We sought the pressure at which the density of Hg2Pb2SeS3 (P3m1) reaches 7.205 g/cm³, within 0.030 g/cm³. The density was calculated with PBEsol in VASP 6.6.1. Only 0, 1.5, 3 and 4.5 GPa are available as settings for the runs.

Starting at 0 GPa, we obtain 6.744 g/cm³. It is known that pressure raises the density. The result so far was too low, so the next setting was 1.5 GPa. This gave 6.979 g/cm³. A straight line through the last two runs points to about 2.9 GPa. The run at 3 GPa, the nearest setting, gives 7.196 g/cm³. This lies within the tolerance, which ends the search after three runs.